The question is at which pressure the lattice parameter a of SiGe (P3m1) reaches 3.8780 Å, within 0.0040 Å. I answered it with Tersoff calculations in LAMMPS. The choice is limited to 0, 1.5, 3, 4.5 and 6 GPa, so any answer has to be one of those.

I started at 0 GPa, which gives 3.9184 Å.

At this point the result is too high. The physics helps here: pressure usually shortens the lattice parameters. So 3 GPa is the sensible next step, and it returns 3.8764 Å.

The result is within the tolerance around the target, which ends the search after two runs.

For exactly 3.8780 Å, interpolation between the runs gives about 2.89 GPa.